Screening the mean nearest-neighbour distance of crystals that contain zirconium

The candidates are 13 crystals that contain zirconium, and the target is a mean nearest-neighbour distance of 1.88 Å, within 0.02 Å. Calculations with AM05 in VASP 6.6.1 treat them one at a time. Known values of mean atomic mass for the candidates are as follows.

| candidate | structure | mean atomic mass (u) |
|---|---|---|
| ZrHfGe2O6 | R3m | 51.10 |
| Ba2ZrSnO6 | P4/mmm | 58.06 |
| ZrC | P6_3mc | 51.62 |
| LiZr2SbO6 | P4/mmm | 40.71 |
| ZrHfO4 | Pc | 55.62 |
| ZrSiGe2O8 | Cmmm | 32.71 |
| ZrSnPb2O6 | Fm-3m | 72.03 |
| ZrHfTi2Si4 | Pm | 59.72 |
| ZrNi3 | Cu3Au type | 66.83 |
| CaZr2PbO6 | I-42m | 52.57 |
| ZrAlGa2 | Heusler | 64.41 |
| Sr2ZrNbO6 | P4/mmm | 45.54 |
| ZrSnPb2O6 | P4/mmm | 72.03 |

The choice is guided by earlier results for crystals that contain zirconium: in these, a higher mean atomic mass mostly comes with a larger mean nearest-neighbour distance.

The first candidate is ZrHfTi2Si4, with a mean nearest-neighbour distance of 2.52 Å. With the result above the target, the search moves to a lower mean atomic mass and takes ZrSiGe2O8 (32.71 u), which gives 1.87 Å. This crystal is the one sought, which ends the search after two runs.